# Search over pressure for the wanted lattice parameter c of HfBrN (Pmmn)

We want the pressure at which the lattice parameter c of HfBrN (Pmmn) comes to 7.849 Å, give or take 0.040 Å, and we are finding it with PBE+D3(BJ) in GPAW 26.7.0. For now, the set of settings we can run is limited to 0, 2, 4, 6 and 8 GPa.

The first run, at 0 GPa, gives 8.604 Å. So far the result is too high. Since pressure usually shortens the lattice parameters, we moved to 2 GPa next, and that gave 8.241 Å. From the last two points, a straight line hits the target at roughly 4.2 GPa. The closest setting on offer is 4 GPa, with a result of 8.020 Å. A straight line through the last two runs reaches the target at about 5.5 GPa. The nearest setting we can use is 6 GPa, which gives 7.851 Å. That is within the tolerance, so the search ends here after four runs.